Finding the biaxial strain in the (0001) plane that gives In2SbP (R-3m) a target Fermi velocity

For In2SbP (R-3m), the Fermi velocity should come to 7.38 ×10⁵ m/s, within 0.06 ×10⁵ m/s. Calculations with LAK in VASP 6.6.1 determine the biaxial strain in the (0001) plane needed. Each crystal structure had been relaxed with PBEsol beforehand. Calculations are available only at the following settings: 0, +1, +2 and +3 %.

The search begins at +2 %, with a result of 7.66 ×10⁵ m/s. The result exceeds the target. A second run at +3 %, needed to find the direction, yields 7.36 ×10⁵ m/s.

Here the result meets the tolerance, and the search ends. An interpolation between the runs gives about +2.93 % for exactly 7.38 ×10⁵ m/s.